Let me now determine at which biaxial strain in the (10-10) plane the density of Mg2Ge2N3Cl3 (R3) equals 3.68 g/cm³ to within 0.01 g/cm³. I calculate it with PBEsol, running GPAW. Keep in mind that the only settings I am able to compute are 0, +1.2, +2.4 and +3.6 %.

Starting at +3.6 %, I find 3.56 g/cm³. I have a value that is too low. Because stretching a crystal usually lowers its density, the next setting to try is +2.4 %, and it yields 3.62 g/cm³. A straight line through the last two runs reaches the target at about +1.2 %. The nearest setting available is +1.2 %, which gives 3.69 g/cm³. That is within the tolerance, so I stop here.